**Adjustment of biaxial strain in the (110) plane to obtain a given mean nearest-neighbour distance in Na2Se (antifluorite)**

The aim is to find the biaxial strain in the (110) plane for which Na2Se (antifluorite) has a mean nearest-neighbour distance of 2.8665 Å, to within 0.0030 Å. Calculations with LDA, carried out in SIESTA, serve this purpose. For this purpose, computations are limited to the values -2, -1, 0, +1 and +2 %.

An initial calculation at 0 % yields 2.8875 Å. The result so far is too high. The relation that stretching a crystal usually moves its atoms apart determines the side on which the search continues, and the calculation at -1 % yields 2.8646 Å. This agrees with the target within the tolerance, so no further calculation is required. Interpolating between the calculated points, the target of exactly 2.8665 Å would be reached at approximately -0.92 %.